# Finding the biaxial strain in the (0001) plane that gives Ga5Sb3As2 (R3m) a chosen density

Let us ask at what biaxial strain in the (0001) plane the density of Ga5Sb3As2 (R3m) equals 5.38 g/cm³, allowing a tolerance of 0.02 g/cm³. The answer comes from calculations with PBEsol, made in VASP 6.6.1. We are restricted to the settings -2, -1, 0, +1 and +2 %, since these are the only ones for which calculations can be run.

At 0 %, the starting point, the result is 5.47 g/cm³. The value so far is too high. Since stretching a crystal usually lowers its density, the next setting lies on the side that corrects this, and it is +1 %. It gives 5.39 g/cm³. The result meets the target of 5.38 g/cm³ within the tolerance, which ends the search after two runs.